## Search among crystals that contain oxygen for a specified minimum direct gap

Among 8 crystals that contain oxygen, the one with a minimum direct gap of 3.007 eV, within 0.100 eV, was sought. The minimum direct gap was calculated for one candidate at a time with PBE+D3 in Quantum ESPRESSO 7.5. The geometries were taken from an earlier relaxation with PBEsol. Each candidate's mean atomic mass, known beforehand, is shown below.

| candidate | mean atomic mass (u) |
|---|---|
| In2O3 (C2/m) | 55.53 |
| Si3GeO8 (Cmmm) | 23.74 |
| Zn3P2O8 (P2_1/c) | 29.70 |
| BaSeO3 (P2_1/m) | 52.86 |
| Sr6SiGeO2 (Imm2) | 65.84 |
| CsLi2CuO2 (I4/mmm) | 40.39 |
| CsCuO2 (Cmcm) | 57.11 |
| Li5BiO (F-43m) | 37.10 |

In the search, use was made of the tendency, seen in earlier results for crystals that contain oxygen, of a higher mean atomic mass to go mostly with a smaller minimum direct gap. First, Si3GeO8 was calculated, yielding a minimum direct gap of 3.941 eV. A crystal with a higher mean atomic mass was needed after this high value, and Zn3P2O8, at 29.70 u, was calculated, giving 3.879 eV. This result is too high, so a candidate with a higher mean atomic mass was taken next: Li5BiO, with a mean atomic mass of 37.10 u. It gave 0.164 eV. The search was concluded without a match. On the basis of the results obtained and the rule by which the search was guided, the sought crystal would be expected to have a mean atomic mass between 29.70 u and 37.10 u, but none of the remaining untried candidates falls in that range. The closest value found was that of Zn3P2O8, at 3.879 eV.